### Target volume per atom of TaVCN (Pmm2): scan over strain along [100] under uniaxial stress

We searched for the strain along [100] under uniaxial stress that brought the volume per atom of TaVCN (Pmm2) to 10.08 Å³, within 0.01 Å³, using r2SCAN calculations in the unnamed code. The available settings were -1.5, -0.75, 0, +0.75 and +1.5 %, and no runs were made at other values.

At 0 %, the first calculation gave 10.02 Å³. The value at that point was too low. Since stretching a crystal usually gives it more volume, the next run used +0.75 %, which gave 10.08 Å³. With this result inside the tolerance, the search was complete after two runs.